### Finding a crystal with a chosen change in volume per atom among niobium-doped crystals that contain oxygen

The task is to find, among 10 niobium-doped crystals that contain oxygen, a crystal with a change in volume per atom of 0.911 % give or take 0.070 %. We work through the candidates one by one, using PBEsol in Quantum ESPRESSO 7.5. For each candidate, the distance to the site's neighbours is already known from earlier calculations. The values are collected in the following table.

```
candidate	crystal structure	defect	mean distance to neighbours (Å)
Sr3ZrTi2O9	P-3m1	Nb-doped, cell of 45 atoms	1.972
CaSiSnO5	C2/c	Nb-doped, cell of 32 atoms	1.851
TiSiO4	P2	Nb-doped, cell of 36 atoms	1.874
La2Ti2O7	Fd-3m	Nb-doped, cell of 44 atoms	1.999
Li2ZrTeO6	R3	Nb-doped, cell of 40 atoms	1.982
WMoO6	Cmcm	Nb-doped, cell of 32 atoms	1.931
WO3	P4/nmm	Nb-doped, −1% biaxial strain in the (001) plane, cell of 32 atoms	1.911
Sr2ZrTiO6	I4/m	Nb-doped, cell of 40 atoms	1.998
Li2HfMoO6	R3	Nb-doped, cell of 40 atoms	1.984
MoO3	ReO3 type	Nb-doped, cell of 32 atoms	1.950
```

Earlier results for niobium-doped crystals that contain oxygen show that those with a larger distance to the site's neighbours mostly have a smaller change in volume per atom. We use this to guide the choice among the candidates.

Our first calculation is for Nb-doped TiSiO4, with a result of 2.140 %. We are too high, which points to a crystal with a larger distance to the site's neighbours. With 1.931 Å, Nb-doped WMoO6 fits, and it gives 0.936 %. This crystal matches the target of 0.911 %, so the search ends after two runs.